Screening crystals that contain silicon for a target volume per atom

The goal is a volume per atom of 11.4 Å³, with a tolerance of 0.5 Å³. We go through 13 crystals that contain silicon one at a time and calculate the volume per atom with PET-OMAD-S in UPET 0.3.1. The following table gives the mean atomic mass of the candidates, known before the search.

```
candidate     structure  mean atomic mass (u)
WSiC2             I-42d                    59
Sc2Ru2SiGe       Pmn2_1                    65
SiGeO4          P-42_1m                    27
Si5C2               R3m                    23
Si7Ge                Pm                    34
Si7Ge             P-4m2                    34
ZrHfSi4            Amm2                    64
Si4Ge5Sn          I-4m2                    59
Mg2SiO4          I4/mmm                    20
SiGe             P6_3mc                    50
ZrTiSi2Ge2         F222                    57
SiGe3Sn2           Imm2                    81
Mg4Si2GeSnN8         P1                    29
```

For crystals that contain silicon, earlier results indicate that the mean atomic mass and the volume per atom mostly rise together. The search therefore picks candidates by their mean atomic mass. The first candidate is Sc2Ru2SiGe, with a volume per atom of 16.0 Å³. This is too high, so the next candidate has a lower mean atomic mass: SiGe, at 50 u. It gives 21.3 Å³. With SiGe, the result moves the wrong way despite the rule of thumb. Other factors besides the mean atomic mass matter, and the search goes on. To bring the result down toward the target, we choose a lower mean atomic mass: Mg2SiO4 with 20 u, giving 9.2 Å³. This is too low, so the next candidate has a higher mean atomic mass: SiGeO4, at 27 u. It gives 8.6 Å³. The result for SiGeO4 moves away from the target, against the rule of thumb, so the mean atomic mass does not decide the outcome alone. The search continues. To bring the result up toward the target, we choose a higher mean atomic mass: Si7Ge (Pm) with 34 u, giving 20.3 Å³. A linear estimate from the last two results points to a mean atomic mass near 29 u. The closest remaining candidate is Mg4Si2GeSnN8, at 29 u, and it yields 11.7 Å³. That identifies the crystal in question, which ends the search after six runs.